At which biaxial strain in the (100) plane does Si3GeO8 (C2) attain a strain normal to the plane of −0.216 %, within a tolerance of 0.050 %? Calculations with PET-OMat-S+D3(BJ) in UPET are used to answer this. The set of admissible settings is restricted to -2, -1, +1 and +2 %.

A first calculation is carried out at −2 %. It gives 0.502 %.

The present value is too high. As a crystal that is stretched in a plane usually gets thinner across it, the appropriate next setting is +1 %. The calculation at this setting gives −0.235 %.

As this lies within the tolerance, the search terminates here.

The setting at which the value would equal −0.216 % exactly is, by interpolation, about +0.92 %.